Screening crystals that contain zinc for a given minimum direct gap

Using HSE06 in VASP, we calculate the minimum direct gap of 12 crystals that contain zinc one by one until a value of 5.57 eV, within 0.10 eV, is found. The geometries entering these calculations had been relaxed with r2SCAN. The candidates and their known mean atomic mass are as follows.

| candidate | structure | mean atomic mass (u) |
|---|---|---|
| ZnCd3S4 | P-43m | 66 |
| InGaZnO4 | R3m | 45 |
| ZnCd2Hg3Te6 | P3m1 | 138 |
| Zn4BeSe5 | I-4 | 67 |
| Mg6ZnO7 | I4/mmm | 23 |
| Zn3CdSe2S2 | R3m | 66 |
| ZnO | rock salt | 41 |
| MgZn3SeS3 | P3m1 | 49 |
| ZnHgTeS | Pmm2 | 106 |
| LaZnPO | R-3m | 63 |
| Zn2CdSeS2 | P3m1 | 64 |
| ZnCdHgSe3 | Imm2 | 103 |

The choice of candidates follows a trend from earlier results for crystals that contain zinc: a higher mean atomic mass mostly comes with a smaller minimum direct gap. The calculation begins with ZnHgTeS and yields 0.62 eV. Being below the target, the result calls for a lower mean atomic mass. The next candidate, Mg6ZnO7 at 23 u, gives 5.57 eV. The search ends with Mg6ZnO7, whose result of 5.57 eV agrees with 5.57 eV within the tolerance.